For Cr3FeO6 (R3), runs with rigid-ion Morse in LAMMPS 22 Jul 2025 search for the biaxial strain in the (0001) plane that brings the density to 5.30 g/cm³, within 0.01 g/cm³. At settings other than -3, -2, -1 and 0 %, no runs can be done.

With 0 % as the starting point, the value is 5.25 g/cm³. It is known that stretching a crystal usually lowers its density. With the current value too low, that points to -2 %, and the run there gives 5.36 g/cm³. By a linear estimate, the target lies at about -0.9 %. Running at the nearest setting, -1 %, yields 5.30 g/cm³. This falls within the tolerance, so the search for 5.30 g/cm³ ends with three runs.